Locating the biaxial strain in the (001) plane at which Sr2Cu2SiGe (Pmm2) attains a prescribed strain normal to the plane

For Sr2Cu2SiGe (Pmm2), the aim is to find the biaxial strain in the (001) plane at which the strain normal to the plane comes to −1.76 % within 0.20 %. Calculations with PET-MAD-S 1.6, carried out in UPET 0.3.1, settle the matter. Runs are possible at no settings other than -2, -1, +1 and +2 %, so the question can be answered only to within the spacing of this set.

Starting at −2 %, one obtains 1.72 %. It is known that a crystal that is stretched in a plane usually gets thinner across it. With the current value too high, this fixes the side on which the search must continue, and the run with +1 % returned −0.81 %. A straight line through the last two runs reaches the target at about +2.1 %. The nearest available setting is +2 %, which gives −1.65 %. With this value inside the tolerance, the search comes to an end.